Mean nearest-neighbour distance of K5SnAs3 (P2_1/c) as a function of biaxial strain in the (001) plane

For K5SnAs3 (P2_1/c), the mean nearest-neighbour distance is to be brought to 3.0236 Å within 0.0005 Å by choosing the biaxial strain in the (001) plane. Runs use PBEsol in VASP. The available settings are -0.5, 0, +0.5 and +1 %, and no others.

The first run, at +1 %, gives 3.0263 Å. So far the result is too high. It is known that stretching a crystal usually moves its atoms apart. The search therefore moves to +0.5 %, which gives 3.0233 Å. That meets the target of 3.0236 Å within the tolerance, so no further runs are needed. Exactly 3.0236 Å would lie at roughly +0.550 %, by interpolation between runs.